Selecting from crystals that contain tellurium a crystal of given volume per atom

Among 14 crystals that contain tellurium, we look for one whose volume per atom comes to 26.3 Å³ within 0.5 Å³, calculating the volume per atom with PET-OMat-S in UPET 0.3.1 for one candidate after another. Each candidate's mean atomic mass is known beforehand, as the following table shows.

| candidate | mean atomic mass (u) |
|---|---|
| PdPtTe2 (P-3m1) | 139.18 |
| Zn4CdTeS4 (R3m) | 62.98 |
| Cd12TeSe2S9 (P31m) | 80.13 |
| GeAs2Te2S2 (I-4m2) | 77.40 |
| Zn2HgTe3 (I-4m2) | 119.02 |
| Sn4TeSeS2 (C2/m) | 93.19 |
| CdSiTeC (P3m1) | 70.03 |
| Mg2Ge2Te3Se (P4/mmm) | 81.96 |
| Pb6Te3SeS2 (P31m) | 147.42 |
| MnZnTe2 (R3m) | 93.88 |
| Mg2ZnHg2Te5 (Cm) | 115.32 |
| Hg3TeS2 (I-4m2) | 132.25 |
| CaY2Te4 (P2/m) | 104.04 |
| InCuTeS (Cc) | 84.51 |

For crystals that contain tellurium, earlier results suggest a simple guide: a higher mean atomic mass usually comes with a larger volume per atom. The choice of candidates follows this rule.

Taking GeAs2Te2S2 as the first candidate, we obtain a volume per atom of 24.0 Å³. As the last result is too low, we move to InCuTeS, whose mean atomic mass is higher at 84.51 u, and obtain 26.0 Å³. The value lies within the tolerance, so this is the crystal the search was meant to find.